Calculations with SevenNet-0 in SevenNet are used to determine the pressure at which the mean nearest-neighbour distance of ReMoO5 (Cc) equals 1.884 Å, within a tolerance of 0.001 Å. Each run must use one of the following settings: 0, 2, 4 and 8 GPa.

At 8 GPa, the calculation yields 1.881 Å.

Because the current value is too low and pressure usually brings the atoms closer together, the setting is moved accordingly. The run at 4 GPa gives 1.884 Å. With this value the target of 1.884 Å is met within the tolerance, and the search is finished.